## Matching the band gap of Mo2Te3S (single layer) to a target value through the biaxial strain in its plane

The aim is a band gap of 0.838 eV for Mo2Te3S (single layer), within 0.030 eV. The biaxial strain in its plane required is searched for with r2SCAN in VASP. No settings other than 0, +1.2, +2.4 and +4.8 % were considered in the runs.

The first calculation, at 0 %, results in 1.133 eV. A value that is too high was obtained in the first run, which used the extreme setting. Only one side is therefore left, and +2.4 % is run next, giving 0.825 eV.

The target is thus met within the tolerance after two runs. Interpolation between the runs places exactly 0.838 eV at about +2.30 %.